Setting share of P replaced by Sb to reach a chosen lattice parameter c in Al5As2P3 (Imm2)

For Al5As2P3 (Imm2), the question is which share of P replaced by Sb yields a lattice parameter c of 5.559 Å, within 0.020 Å. The answer is sought through PBEsol calculations performed with VASP. Results can be obtained at 0, 33.3, 66.7, 83.3 and 100 %. Intermediate or additional settings are not available.

The run at 83.3 % returns 5.893 Å. Being too high, the result calls for a second run to establish the direction. At 100 %, the value is 5.966 Å.

From the last two runs, a linear estimate puts the target at approximately 7 %. The nearest setting that can be used is 0 %, which gives 5.550 Å. The target is thereby reached within the tolerance, which ends the search after a total of three runs.